Selection from films with (100) faces that contain germanium by work function

Calculations with PBEsol in VASP are made one candidate at a time to find which of 12 films with (100) faces that contain germanium has a work function of 3.89 eV, within 0.04 eV. Earlier calculations give the following values of mean nearest-neighbour distance for the candidates.

\begin{tabular}{lrrr}
\hline
candidate & crystal structure & film & mean nearest-neighbour distance (Å) \\
\hline
TiNiSiGe(100) & Pmn2\_1 & 3.8 Å & 2.405 \\
Pt4Si2GePb(100) & – & 10 Å, Pb at the surface & 2.465 \\
Pd4SiGe(100) & C2/m & 6.6 Å & 2.407 \\
PtIrGe2(100) & Pmn2\_1 & 7.4 Å & 2.437 \\
SrPd2Ge2(100) & I4/mmm & 8.7 Å & 2.607 \\
Pt6Si3GeSn2(100) & – & 7 Å, Sn at the surface & 2.466 \\
CaPd2GeAs(100) & – & 9 Å, Ge at the surface & 2.586 \\
LaNi2Ge2(100) & I4/mmm & 8.3 Å & 2.448 \\
Si2Ge2SnC(100) & Imm2 & 5.4 Å & 2.169 \\
Pt2SiGe(100) & Pmn2\_1 & 9.1 Å & 2.415 \\
Pt4Si2GeSn(100) & – & 7 Å, Sn at the surface & 2.429 \\
ZrTiSi3Ge(100) & C2 & 6.5 Å & 2.546 \\
\hline
\end{tabular}

As a guide, earlier data on films with (100) faces that contain germanium show that the work function is mostly smaller for those whose mean nearest-neighbour distance is larger.

The first candidate is Pt2SiGe(100), with a calculated work function of 4.93 eV. The value lies above the target, so SrPd2Ge2(100), whose mean nearest-neighbour distance is larger at 2.607 Å, is calculated next. It gives 3.87 eV. This crystal therefore meets the criterion, and the search stops after two runs.